Using MACE with MACE-MPA-0, we search for the biaxial strain in the (10-10) plane that gives ScInO3 (R3c) a volume per atom of 12.51 Å³, accepting any result within 0.01 Å³ of this value. Within the present set of calculations, the setting can take only the values -1, -0.5, 0, +0.5 and +1 %, and values in between are not accessible.

A first calculation at -1 % gives a value of 12.48 Å³. As the current result is too low and stretching a crystal usually gives it more volume, the search continues on the side this indicates, with -0.5 %. That run gives 12.55 Å³. No setting reaches the target of 12.51 Å³ within the tolerance. The results for the neighbouring settings -1 % and -0.5 % lie on either side of it, and -1 %, with 12.48 Å³, is the closer one. A straight line through both results crosses the target at approximately -0.79 %.